Finding the share of Sc replaced by Ga that gives Sc2InN3 (P2_1/m) a wanted formation energy

Calculations with PBEsol in Quantum ESPRESSO are used to determine the share of Sc replaced by Ga at which the formation energy of Sc2InN3 (P2_1/m) comes to -0.6091 eV/atom, within a tolerance of 0.0600 eV/atom. Runs can be made at 0, 25, 50, 75 and 100 %, but not at values in between or beyond these.

A first calculation at 100 % returns -0.0688 eV/atom. The first run already used a setting at one end of the available range, and its value came out too high. Only settings on one side of it are therefore left to try, so the search moves on to 50 %, which gives -0.6429 eV/atom. That is within the tolerance around the target of -0.6091 eV/atom, which brings the search to an end. By interpolating between the results, we estimate that -0.6091 eV/atom exactly would correspond to about 52.9 %.